### Search over biaxial strain in the (0001) plane for a set maximum zone-centre phonon frequency without LO shift of GaInSe2 (R3m)

GaInSe2 (R3m): which biaxial strain in the (0001) plane gives a maximum zone-centre phonon frequency without LO shift of 264 cm⁻¹, to within 1 cm⁻¹? Calculations with PET-MAD-S 1.6+D3(BJ) in UPET 0.3.1 should answer this. We are restricted to -1, 0, +1 and +2 %. Any other setting cannot be run.

Starting at 0 % gives 268 cm⁻¹. Result above target, direction not yet known. A further run at +1 % gives 264 cm⁻¹. That meets the target of 264 cm⁻¹ within tolerance. No further runs needed.